Among 14 crystals that contain germanium, one with a mean nearest-neighbour distance of 2.240 Å, within 0.040 Å, was sought. Each candidate was calculated in turn with r2SCAN in VASP. Known values of the mean atomic mass for the candidates were as follows:

```
candidate            mean atomic mass (u)
GeSb2Te4 (C2/m)                       118
Ni5Ru3Si2Ge2 (P3m1)                    67
NaLiGe4N6 (Cm)                         34
HfSiGePbO8 (P-1)                       51
Y2Pt2GeSn (P-4m2)                     127
GeSn2 (P-3m1)                         103
Ge3SnTe2S2 (P4/mmm)                    82
GeSnPb2 (P-4m2)                       151
LaScGe (I4/mmm)                        85
SiGeSn2Se4S4 (C2)                      65
TiGeO4 (P312)                          31
SiGe11 (P3m1)                          69
Si2GeSnS8 (P3)                         42
HfGe (NiAs type)                      126
```

The candidates were ordered using earlier results for crystals that contain germanium: in those, a higher mean atomic mass mostly meant a larger mean nearest-neighbour distance. SiGe11 came first and gave a mean nearest-neighbour distance of 2.441 Å. Since the value exceeded the target, HfSiGePbO8, with its lower mean atomic mass of 51 u, was taken next, giving 1.868 Å. Drawing a straight line through the last two results gave a mean atomic mass of about 63 u. SiGeSn2Se4S4, at 65 u, was closest among those left and gave 2.266 Å. With 2.266 Å, SiGeSn2Se4S4 was within the tolerance. The search ended after three runs.